Finding the biaxial strain in the (001) plane that gives MgZnO2 (P4/mmm) a chosen minimum direct gap

We look for the biaxial strain in the (001) plane that gives MgZnO2 (P4/mmm) a minimum direct gap of 2.79 eV, within 0.02 eV, using AM05 calculations in SIESTA. The available runs cover -1.2, 0, +1.2 and +2.4 % and nothing in between.

A first run at +1.2 % returns 2.67 eV.

The value is below the target. One point gives no direction, so we try −1.2 % next and get 2.91 eV.

A straight line through the last two runs reaches the target at about 0.0 %. The nearest available setting is 0 %, which gives 2.80 eV.

This lies close enough to the target to end the search.